### Finding the biaxial strain in the (0001) plane that gives ZrHfAl4C5 (R3m) the wanted mean nearest-neighbour distance

We want to find the biaxial strain in the (0001) plane at which ZrHfAl4C5 (R3m) has a mean nearest-neighbour distance of 2.0684 Å, within 0.0020 Å. The runs are done with PBEsol in VASP 6.6.1. Keep in mind that calculations are available only at -3, -2, -1 and 0 %, so the answer has to be one of these settings.

A first run at -2 % gives 2.0561 Å. So far the result is too low. Recall that stretching a crystal usually moves its atoms apart. Following that, we try -1 % next and obtain 2.0682 Å. This meets the target of 2.0684 Å within the tolerance, so no further runs are needed.